# Search among crystals of space group I-43m for a target formation energy

Among 11 crystals of space group I-43m, one with a formation energy of -0.40 eV/atom is sought. The tolerance is 0.08 eV/atom. Candidates are calculated one after another with PBE+U in VASP 6.6.1. The table shows the volume per atom for each candidate. These values were obtained in earlier calculations.

| candidate | volume per atom (Å³) |
|---|---|
| EuMg16Al12 | 20.4 |
| Zn3Cr4O6F6 | 14.6 |
| Na10EuSn12 | 31.6 |
| Mn4Co3O6F6 | 14.1 |
| Mn3Sb4O6F6 | 16.4 |
| Eu3Ga4Ni4 | 19.4 |
| Ni3As4O6F6 | 13.7 |
| Cr4Co3O6F6 | 14.4 |
| Li16EuAl12 | 18.2 |
| Eu3Ir4Pb4 | 26.1 |
| Li12EuMg16 | 21.9 |

Within crystals of space group I-43m, the formation energy is mostly higher where the volume per atom is larger. This rule from earlier results directs the search. Candidate 1 is Li12EuMg16, with a formation energy of -0.01 eV/atom. Too high a value calls for a smaller volume per atom. The next candidate is Eu3Ga4Ni4, at 19.4 Å³. The result is -0.44 eV/atom. The tolerance is met. The search ends after two runs.